To find the pressure that gives MgNi3C (Pm-3m) a change in volume per atom of -5.35 % (within 0.20 %), I ran Quantum ESPRESSO with PBEsol at several settings. The calculations can only be done at 3, 6, 9 and 12 GPa, so those are the values to pick from.

First I tried 9 GPa. The result was -4.25 %. That is too high. One run doesn't tell which way to go, so I ran a second one at 3 GPa. It gave -1.52 %.

From the last two runs, a linear estimate gives roughly 11.4 GPa. So I ran 12 GPa, the nearest setting. That gave -5.42 %. This lies within the tolerance of the target. The search took three runs.